### Candidates from films with (100) faces with a required ionisation energy

Among 15 films with (100) faces, one with an ionisation energy of 4.5 eV (tolerance 0.1 eV) is sought. Candidates are calculated one after the other with PBEsol+D3(BJ) in SIESTA. The geometries were taken from an earlier relaxation with PBEsol.

For each candidate, the band gap is already known from previous calculations. The values are:

```
candidate          crystal structure                     film  band gap (eV)
SnO2(100)                       I4/m                   10.7 Å            0.8
GaInP2(100)                   Pmn2_1                    6.0 Å            0.6
GaIn2P3(100)                   I-4m2                    8.1 Å            1.1
Ga2InSb2P(100)                 I-4m2                    4.3 Å            0.4
NaAgO2(100)                     C2/m                   11.2 Å            0.6
Al2O3(100)                      C2/m                    5.8 Å            4.2
Zn3Hg3Se4S2(100)                   –   11 Å, S at the surface            1.2
AgAuTe(100)                     Cmcm                    6.6 Å            0.9
Ga3As2P(100)                  Pmn2_1                    7.9 Å            1.1
MgGeO3(100)                     Pnma                   10.3 Å            2.0
Zn3Hg3Te2Se4(100)                  –  11 Å, Te at the surface            0.7
Al3SbAs2(100)                   Imm2                    8.3 Å            1.0
Ga2O3(100)                      C2/m                    6.0 Å            2.2
Ag2GeS3(100)                  Cmc2_1                   11.7 Å            1.2
KCuS2(100)                      Cmcm                    8.1 Å            0.2
```

Among films with (100) faces, a larger band gap has mostly gone together with a higher ionisation energy in earlier results. The search uses this as a guide. Starting with MgGeO3(100), we obtain an ionisation energy of 6.3 eV. That is above the target, so we choose KCuS2(100), whose band gap of 0.2 eV is smaller. It gives 4.6 eV. The search is complete after two runs, with this crystal as the result.